## Screening crystals of four elements by minimum direct gap

Our target is a minimum direct gap of 4.36 eV, within 0.20 eV, among 11 crystals of four elements. The minimum direct gap is calculated one crystal at a time with r2SCAN+D3(BJ) in VASP. Before these calculations, the crystal structures were relaxed with a different method, PBE+D3(BJ). For each candidate we already know the mean atomic mass, shown in the table below.

| candidate | mean atomic mass (u) |
|---|---|
| Ga3InSe3S (P3m1) | 74 |
| Sb2As2Te3Se3 (Cm) | 101 |
| AlB5P2N4 (Amm2) | 17 |
| Ga3InTe2Se2 (P3m1) | 92 |
| Na2SnH6O6 (R-3) | 18 |
| Na4SrS2F2 (P4/mmm) | 31 |
| AlB3P2N2 (Cm) | 19 |
| Ca3Ga2Cl2O5 (I4/mmm) | 34 |
| RbBH8O7 (P-1) | 13 |
| Al2GaBN4 (Pmm2) | 24 |
| In4Te2SeS (Cm) | 103 |

Earlier results give a guide for crystals of four elements: when the mean atomic mass is higher, the minimum direct gap is mostly smaller.

The first candidate, Na4SrS2F2, comes out at 2.14 eV. The value is too low. Going to a lower mean atomic mass, the next candidate is RbBH8O7 at 13 u, giving 4.48 eV. That matches 4.36 eV within the tolerance, so this crystal is our answer.